### Screening crystals that contain lithium for a specified minimum direct gap

To find which of 10 crystals that contain lithium reaches a minimum direct gap of 3.9 eV within 0.1 eV, the minimum direct gap is calculated for one candidate after another with LDA in Quantum ESPRESSO 7.5. From earlier calculations, the volume per atom values are as follows.

```
candidate  structure  volume per atom (Å³)
LiAsO3           R-3                   9.3
LiNbO3          R-3c                  10.3
Li8SnO6       P6_3cm                   9.4
Li2HfO3         C2/m                  10.2
Li2HfMoO6        R-3                  10.2
LiInO2      P6_3/mmc                  13.0
Li3Sb       P6_3/mmc                  18.3
KLi2BN2       I4/mmm                  10.9
Li7TaS6           R3                  16.1
LiSi2N3       Cmc2_1                   9.5
```

Among crystals that contain lithium, a larger volume per atom mostly goes with a smaller minimum direct gap, according to earlier results. The search uses this.

Starting with Li2HfMoO6 gives a minimum direct gap of 2.5 eV.

This is too low, so the next candidate has a smaller volume per atom: LiAsO3, with 9.3 Å³. It gives 3.9 eV.

The target value 3.9 eV is met by this crystal, and the search stops.